## Finding a crystal with a set effective electron mass among crystals that contain oxygen

Which of 12 crystals that contain oxygen had an effective electron mass of 0.811 mₑ, within 0.050 mₑ? We calculated one candidate after another with PBE in Quantum ESPRESSO.

Each candidate's minimum direct gap, taken from earlier calculations, is given in the table.

| candidate | structure | minimum direct gap (eV) |
|---|---|---|
| Li2HfO3 | C2/c | 4.5 |
| MgZn6O7 | Cm | 0.9 |
| SrMoGeO6 | P312 | 2.0 |
| LiTaO3 | R-3 | 4.5 |
| Ba3GaPO7 | P6_3mc | 3.3 |
| Si2GePbO8 | Pm | 0.8 |
| NbBiO5 | Cc | 0.7 |
| Ba6Na2BiSbO12 | R-3 | 2.1 |
| Sc2SnPbO6 | R3 | 2.3 |
| NaLiNb2O6 | Cmmm | 2.1 |
| ScInCu2O4 | P-31m | 1.3 |
| LaLu2ScO6 | P3m1 | 3.9 |

Among crystals that contain oxygen, earlier results had shown that the effective electron mass was mostly larger where the minimum direct gap was larger. We used this to pick candidates.

First, NbBiO5 was calculated and gave 0.724 mₑ.

Since the result was too low, we chose MgZn6O7, with a larger minimum direct gap of 0.9 eV. It gave 0.171 mₑ.

The step to MgZn6O7 led away from the target, against expectation, so the minimum direct gap did not tell the whole story. The search continued. To bring the value up, we picked Ba6Na2BiSbO12, with a larger minimum direct gap of 2.1 eV, and obtained 0.725 mₑ.

From a straight line through the two latest results, the target lay near a minimum direct gap of 2.3 eV. We took Sc2SnPbO6, at 2.3 eV, and obtained 0.810 mₑ.

This was the crystal the search had been looking for, found after four runs.